Calculations with rev-vdW-DF2, done in VASP, are used to find the strain along [1-100] under uniaxial stress at which the density of Si3Ge2Pb3C4 (P3m1) comes to 7.04 g/cm³, within a tolerance of 0.01 g/cm³. For reference, the available settings are -3, -2, -1 and 0 %, and no others.

A first run is made at 0 %. The result is 6.99 g/cm³.

The value so far is too low. Since stretching a crystal usually lowers its density, the next run moves to −1 %, which gives 7.03 g/cm³.

This falls within the tolerance, so the search is complete.